This study addressed the pressure required for a lattice parameter a of 10.025 Å in Mg2SiO4 (Pnma), within 0.010 Å. The lattice parameter a was calculated with PBEsol using GPAW 26.7.0. Only the settings 0, 1.5, 3, 4.5 and 6 GPa were available for the calculations.

A first calculation was performed at 3 GPa and yielded 10.119 Å. It is known that pressure usually shortens the lattice parameters. As the current value was too high, 6 GPa was tried next and yielded 10.027 Å. This value fell within the tolerance, so the search was concluded after two runs.